**Finding the pressure at which CuBr (zinc blende) has the desired lattice parameter a**

Calculations with PBE+D3, run in SIESTA, are used to find the pressure that gives CuBr (zinc blende) a lattice parameter a of 5.6203 Å within 0.0040 Å. Runs may be made at 0, 0.5, 1, 1.5 and 2 GPa. No other settings are possible.

The search begins at 0.5 GPa, with a result of 5.6569 Å. The value obtained is too high. Physically, pressure usually shortens the lattice parameters. The search accordingly proceeds to 1.5 GPa, with a result of 5.6214 Å. This result, 5.6214 Å at 1.5 GPa, meets the target of 5.6203 Å. The search ends after two runs.